Objective: the strain along [1-100] under uniaxial stress at which MgZn2Cd3S6 (P3m1) has a volume per atom of 23.672 Å³, to within 0.010 Å³. Method: PET-OMat-S as implemented in UPET. Calculations are available only at the following settings: -1.5, -0.75, 0, +0.75 and +1.5 %.

The search starts at -0.75 %, giving 23.546 Å³. The result so far is too low. Given that stretching a crystal usually gives it more volume, 0 % is chosen next and yields 23.609 Å³. A straight line through the last two runs reaches the target at about +0.75 %. The nearest available setting, +0.75 %, gives 23.675 Å³. This lies within the tolerance, and the search ends.